## Which of the crystals of space group C2/m has the wanted minimum direct gap

The task is to find, among 12 crystals of space group C2/m, one whose minimum direct gap is 0.67 eV within 0.04 eV. The minimum direct gap comes from r2SCAN+rVV10 calculations in VASP, run for one candidate at a time. All geometries come from an earlier relaxation with r2SCAN+D3(BJ).

Every candidate has a known mean atomic mass, shown in the following table.

| candidate | mean atomic mass (u) |
|---|---|
| PtSn2Se2S4 | 80 |
| Ga2SeS | 63 |
| ZrHf4Se10 | 106 |
| TeBr | 104 |
| Ge3As2P | 66 |
| Hg3Bi2S2Cl8 | 91 |
| ZrSeS | 67 |
| BiCl | 122 |
| Pt3SnSe8 | 111 |
| PtSn2S6 | 69 |
| Bi6Te7Se2 | 154 |
| TiGeTe6 | 111 |

Earlier results for crystals of space group C2/m show that those with a higher mean atomic mass mostly have a smaller minimum direct gap. That guides the choice of the next candidate.

1. For Ge3As2P, the first candidate, the result is 0.76 eV.
2. Too high. The next candidate is PtSn2S6, whose mean atomic mass is higher at 69 u, and it gives 1.74 eV.
3. PtSn2S6 broke the rule of thumb and moved the result away from the target, so more than the mean atomic mass is involved. The search continues. To bring the value down, the next candidate has a higher mean atomic mass: ZrHf4Se10 (106 u). The result is 0.74 eV.
4. To bring the value down, the next candidate has a higher mean atomic mass: Pt3SnSe8 (111 u). The result is 0.69 eV.

That is within the tolerance, so this crystal is the one being looked for.